Tuning the mean nearest-neighbour distance of In2Ag (I4/mcm) by changing the biaxial strain in the (100) plane

For In2Ag (I4/mcm), we looked for the biaxial strain in the (100) plane at which the mean nearest-neighbour distance was 2.912 Å, give or take 0.002 Å. We ran PBEsol in GPAW at one setting after another. We restricted ourselves to 0, +1.2, +2.4 and +3.6 %, because no calculations could be carried out at any other setting.

The first run, at 0 %, gave 2.885 Å. We were too low at this stage. Since stretching a crystal usually moves its atoms apart, we moved to +2.4 %, on the side that should correct this. That run gave 2.911 Å. That result fell within the tolerance of the target, and we ended the search after two runs.